A search was undertaken among 13 crystals that contain zirconium for a formation energy of -2.43 eV/atom, within 0.10 eV/atom. Candidates are treated individually, with MACE-MPA-0 in MACE.

The candidates and their mean nearest-neighbour distances, as known from earlier calculations, are summarised below.

```
candidate     structure  mean nearest-neighbour distance (Å)
Zr2Co3Os           R-3m                                 2.64
ZrTiSi2          Pmn2_1                                 2.52
ZrHfN2             C2/m                                 2.26
ZrHfCuP          P2_1/m                                 2.52
Zr2HfTiO8          C222                                 2.04
Zr2AlN         P6_3/mmc                                 2.45
Zr2HfCN2           P3m1                                 2.29
ZrNbSi8Ge2         Amm2                                 2.52
ZrTi2Pb3O9        P-3m1                                 2.11
ZrMn2       cubic Laves                                 2.64
Zr3HfO8            Cmmm                                 2.21
Zr4HfCN4           R-3m                                 2.29
Zr3Ta2CrC6         P3m1                                 2.24
```

Among crystals that contain zirconium, earlier results indicate that a larger mean nearest-neighbour distance mostly goes with a higher formation energy. The selection of candidates is guided accordingly.

The search started from ZrHfN2, for which the calculated formation energy is -1.79 eV/atom. The result lies above the target. Accordingly, ZrTi2Pb3O9 was selected, whose mean nearest-neighbour distance of 2.11 Å is smaller. Its calculation yielded -2.48 eV/atom. This identifies the crystal sought, and no further candidates need to be examined.